This memo describes a search for the share of Hg replaced by Cd at which MgHg2Te3 (I-4m2) has a density of 5.5 g/cm³, with a tolerance of 0.1 g/cm³. The calculations use PBE+D3 in SIESTA 5.4.2. Calculations are available only at the following settings: 0, 25, 50, 75 and 100 %.

The search begins at 50 %, which gives 5.9 g/cm³. With the value too high and only one run available, the correct direction is unknown. A run at 25 % gives 6.2 g/cm³.

A straight line through the last two runs reaches the target at about 83 %. The nearest available setting is 75 %, which gives 5.5 g/cm³. The result agrees with the target of 5.5 g/cm³ within the tolerance, so no further runs are needed.